## Tuning the mean nearest-neighbour distance of Cd4Hg2SeS5 (P3m1) by biaxial strain in the (11-20) plane

At which biaxial strain in the (11-20) plane does the mean nearest-neighbour distance of Cd4Hg2SeS5 (P3m1) reach 2.5614 Å, within 0.0020 Å? Calculations with PBEsol in the unnamed plane-wave code answer this. Values are available at 0, +1.5, +3 and +4.5 %. Other settings have no entries.

Run 1 is at +4.5 %. The result is 2.5750 Å. So far the result is too high. We know that stretching a crystal usually moves its atoms apart. This points to +1.5 %, which gives 2.5498 Å. A straight line through the last two runs reaches the target at about +2.9 %. The nearest available setting is +3 %. It gives 2.5617 Å. That is within the tolerance. In total the search took three runs.

The following table gives every run in order.

```
strain (%)  mean nearest-neighbour distance (Å)
4.5                                      2.5750
1.5                                      2.5498
3                                        2.5617
```